Screening cobalt-doped crystals that contain oxygen for a given gap between filled and empty levels

Among 12 cobalt-doped crystals that contain oxygen, we look for one whose gap between filled and empty levels is 0.123 eV, to within 0.030 eV. Each candidate is calculated separately with PBE, using VASP 6.6.1. The table below summarizes the distance to the site's neighbours of each candidate, taken from earlier calculations.

<table>
<tr><th>candidate</th><th>crystal structure</th><th>defect</th><th>mean distance to neighbours (Å)</th></tr>
<tr><td>YFe3B4O12</td><td>R32</td><td>Co-doped, cell of 40 atoms</td><td>1.9431</td></tr>
<tr><td>BaHfFe2O6</td><td>R3</td><td>Co-doped, cell of 30 atoms</td><td>2.1016</td></tr>
<tr><td>InFeO3</td><td>R32</td><td>Co-doped, cell of 40 atoms</td><td>2.0650</td></tr>
<tr><td>CaMn2O4</td><td>Fddd</td><td>Co-doped, cell of 28 atoms</td><td>1.9035</td></tr>
<tr><td>LaFe2BiO6</td><td>R3</td><td>Co-doped, cell of 30 atoms</td><td>2.0473</td></tr>
<tr><td>NaLi7O4</td><td>P-43m</td><td>Co-doped, cell of 48 atoms</td><td>2.2395</td></tr>
<tr><td>MgCO3</td><td>R-3c</td><td>Co-doped, cell of 40 atoms</td><td>2.1315</td></tr>
<tr><td>ZnAl2O4</td><td>spinel</td><td>Co-doped, cell of 28 atoms</td><td>1.9509</td></tr>
<tr><td>Cu2O</td><td>Pn-3m</td><td>Co-doped, cell of 24 atoms</td><td>1.8390</td></tr>
<tr><td>LiRhO2</td><td>Fd-3m</td><td>Co-doped, cell of 32 atoms</td><td>2.1655</td></tr>
<tr><td>Li2ZrMoO6</td><td>R3</td><td>Co-doped, cell of 40 atoms</td><td>2.0679</td></tr>
<tr><td>Na3CuO2</td><td>R-3c</td><td>Co-doped, cell of 24 atoms</td><td>1.7562</td></tr>
</table>

Earlier results for cobalt-doped crystals that contain oxygen show that those with a larger distance to the site's neighbours mostly have a smaller gap between filled and empty levels. We use this to guide the choice of candidates. For Co-doped Cu2O, the first crystal we calculate, the gap between filled and empty levels is 0.237 eV. That lies above the target, so we look for a larger distance to the site's neighbours. The choice is Co-doped CaMn2O4, whose distance to the site's neighbours is 1.9035 Å, and the result is 0.128 eV. That matches the target of 0.123 eV, so this is the crystal we wanted, and the search is complete after two runs.